Which of the crystals that contain arsenic has the density I want?

The aim is a crystal with a density of 4.853 g/cm³, within 0.200 g/cm³, chosen from 9 crystals that contain arsenic. Candidates are calculated one by one with PBEsol in VASP. The table below lists the mean atomic mass of each candidate, which is already known.

```
candidate    structure  mean atomic mass (u)
Al2In4As3P3         Cm                  69.2
SrIrAs        P6_3/mmc                 118.3
AlInSbAs          Ima2                  84.6
AlIn2SbAs2        Imm2                  88.0
Al3Ga4InAs8        R3m                  67.1
GaAuAsP           Pmm2                  93.1
SiPbAs2           P3m1                  96.3
Ca3Li3SbAsP        P-6                  41.0
Al6AsP5          P-4m2                  32.6
```

For crystals that contain arsenic, I know from earlier results that the density mostly rises with the mean atomic mass. Where I need a higher density, I pick a candidate whose mean atomic mass is higher. To begin, I calculate SrIrAs and obtain a density of 8.626 g/cm³. Since the value lies above the target, I choose a crystal with a lower mean atomic mass. This is Al3Ga4InAs8 (67.1 u), which gives 4.757 g/cm³. That meets the target 4.853 g/cm³ within the tolerance, so the search ends with this crystal.